This search asks which of 12 crystals that contain selenium has a minimum direct gap of 0.58 eV to within 0.04 eV. Candidates are calculated one by one with LDA, using CP2K.

The table below lists the formation energy of each candidate, taken from earlier calculations.

```
candidate     structure  formation energy (eV/atom)
Ga8Se7S            P3m1                       -0.59
Mg3Zn5Te6Se2        R3m                       -0.61
Cs4TiSe4          P-43m                       -1.23
Sc2Se3            P-3m1                       -1.73
CrMoSe4           P-6m2                       -0.58
ScBiTeSe2           R3m                       -0.87
Sc2Se3             R-3m                       -1.73
Y2Se3             P-3m1                       -1.81
InTlSe2          I4/mcm                       -0.48
Al2CuPSe2         I-4m2                       -0.63
MgZn3Se4            R3m                       -0.79
Zr3TiSe2O6           Pm                       -2.96
```

In earlier results for crystals that contain selenium, a higher formation energy usually came with a smaller minimum direct gap. The search makes use of this. The search begins with Sc2Se3 (R-3m). Its calculated minimum direct gap is 1.66 eV. This is too high, so we go to a crystal with a higher formation energy: InTlSe2, whose formation energy is -0.48 eV/atom. It gives 0.20 eV. A straight line through the last two results puts the target at a formation energy of about -0.81 eV/atom. Of the crystals left, MgZn3Se4 comes nearest, at -0.79 eV/atom, and gives 1.32 eV. A linear estimate from the last two results places the target near a formation energy of -0.59 eV/atom. The closest remaining candidate is Ga8Se7S, with -0.59 eV/atom. It gives 0.74 eV. Linear estimation from the last two results points to a formation energy of about -0.53 eV/atom. Next is CrMoSe4, closest at -0.58 eV/atom, giving 0.61 eV. So this is the crystal that matches the target of 0.58 eV, and the search ends.